Which of 14 crystals that contain magnesium has a minimum direct gap of 3.633 eV, within 0.100 eV? Calculations with r2SCAN in VASP are run for one candidate at a time. All calculations start from structures that had been relaxed with PBEsol.

The table below lists the candidates together with their mean atomic mass, which is already known.

```
candidate	structure	mean atomic mass (u)
MgO	wurtzite	20
Mg4ZnCdO6	P-3m1	31
Li2MgGeO4	C2/m	22
Mg2SbCl	P3m1	51
MgO	Pm-3n	20
MgZn4S5	R3m	45
MgZnO2	Pmmn	30
MgCd2Se3	Immm	81
MgAl2S4	spinel	30
MgZnSn2O6	R3	42
Mg2HfTiO6	P4mm	37
RbMgF3	P6_3/mmc	33
MgZnSi2O6	Cm	24
MgAlSe2I	P2/m	67
```

Among crystals that contain magnesium, a higher mean atomic mass mostly goes with a smaller value of the minimum direct gap, according to earlier results. The search uses this relation. First, Mg4ZnCdO6 is examined. Its minimum direct gap is 2.795 eV. Since the result is too low, a candidate with a lower mean atomic mass is chosen. Li2MgGeO4 has a mean atomic mass of 22 u and gives 4.261 eV. A linear estimate based on the two most recent results suggests a mean atomic mass of about 26 u. The nearest remaining crystal is MgZnSi2O6, whose mean atomic mass is 24 u. It gives 4.177 eV. This result is too high. A crystal with a higher mean atomic mass is taken next. This is MgZnO2, with a mean atomic mass of 30 u, and it gives 3.609 eV. This is the crystal that was looked for. No further candidate needs to be examined.